### Searching crystals that contain gallium for a given shear modulus

I searched 8 crystals that contain gallium for a shear modulus of 18.8 GPa, with a tolerance of 3.0 GPa, calculating one candidate at a time with HSE06 in the unnamed code. The table below lists the volume per atom of every candidate, as known from earlier calculations.

\begin{tabular}{lr}
\hline
candidate & volume per atom (Å³) \\
\hline
La3GaO (Pm-3m) & 25.0 \\
Al4GaCo5 (P4/mmm) & 11.2 \\
AlGa2Co2 (P-3m1) & 13.2 \\
Ga2CuAgTe2Se2 (C2) & 26.4 \\
LiGaSe2 (I-42d) & 23.4 \\
YGaCO (P6\_3mc) & 13.6 \\
GdGaO3 (R3c) & 11.3 \\
Al2GaSbAs2 (P3m1) & 25.0 \\
\hline
\end{tabular}

In earlier results for crystals that contain gallium, the ones with a larger volume per atom mostly had a lower shear modulus, which is what I used here. I started with AlGa2Co2, which gives 74.2 GPa. This is too high, so a crystal with a larger volume per atom is next: LiGaSe2, with 23.4 Å³. It gives 19.8 GPa. This crystal is the one I was searching for.